Target: a density of 5.44 g/cm³ for Ge (P6_3/mmc), within 0.02 g/cm³. Setting varied: pressure. Method: r2SCAN in VASP 6.6.1. The data set covers 0, 1.5, 3 and 6 GPa and no other settings.

Run 1 is at 0 GPa. The result is 5.28 g/cm³. Because pressure raises the density, a value that is too low calls for a move to 1.5 GPa. The run with 1.5 GPa gives 5.38 g/cm³. The last two runs give a linear estimate of about 2.4 GPa. The next run is at 3 GPa, the nearest available setting. It gives 5.49 g/cm³. No setting meets the target. 1.5 GPa and 3 GPa are neighbours, and the target of 5.44 g/cm³ lies between their results. Neither result is within the tolerance. The closest is 3 GPa, with 5.49 g/cm³. A straight line between the two results reaches 5.44 g/cm³ at about 2.3 GPa.

All runs from this search are listed below in the order they were made.

| pressure (GPa) | density (g/cm³) |
|---|---|
| 0 | 5.28 |
| 1.5 | 5.38 |
| 3 | 5.49 |